Which of 10 crystals that contain strontium has a bulk modulus of 103.3 GPa, within 4.0 GPa? The bulk modulus is calculated for one candidate at a time with MACE-MPA-0 in MACE 0.3.16.

For each candidate, the formation energy from earlier calculations is as follows.

| candidate | formation energy (eV/atom) |
|---|---|
| BaSr2Nb3O9 (P4/mmm) | -2.91 |
| Sr3TiO5 (I4/mcm) | -3.08 |
| BaSrAs4O12 (P2/m) | -1.92 |
| Sr2ZrTaO6 (P4/mmm) | -3.17 |
| Sr2CuS2O (Immm) | -1.63 |
| KSrIn3P4 (P-43m) | -0.11 |
| SrHfCO (P3m1) | -1.51 |
| SrAl2SnO6 (P-3m1) | -2.51 |
| Sr2LaTaP4 (C2/m) | -1.03 |
| SrHfRu2Si2 (P4mm) | -0.55 |

Earlier results for crystals that contain strontium show that those with a higher formation energy mostly have a lower bulk modulus, which guides the choice of candidates.

1. SrHfRu2Si2 is taken first and gives 88.4 GPa.
2. To raise the result, Sr2LaTaP4, with a lower formation energy of -1.03 eV/atom, is calculated next: 65.2 GPa.
3. Sr2LaTaP4 moves the result away from the target, so more than formation energy matters. To raise the result, BaSrAs4O12, with a lower formation energy of -1.92 eV/atom, is calculated next: 104.1 GPa.

This crystal meets the criterion, and the search concludes after three runs.